We want the biaxial strain in the (100) plane at which Pb2SeS (P4/mmm) has a maximum zone-centre phonon frequency without LO shift of 66.35 cm⁻¹. A tolerance of 0.10 cm⁻¹ is allowed. The runs use SevenNet-0 in SevenNet 0.13.0. Runs are possible only at -0.75, 0, +0.75 and +1.5 %.

The first run is at 0 %. It gives 69.29 cm⁻¹. Too high. With one point the direction is unclear. A second run at −0.75 % gives 75.48 cm⁻¹. The last step went the wrong way. So the next run is on the other side, at +0.75 %. It gives 66.58 cm⁻¹.

The direction is right, so we keep going. At +1.5 %, the result is 66.34 cm⁻¹. The tolerance is met, and no further run is needed. For exactly 66.35 cm⁻¹, interpolation gives a setting of about +1.469 %.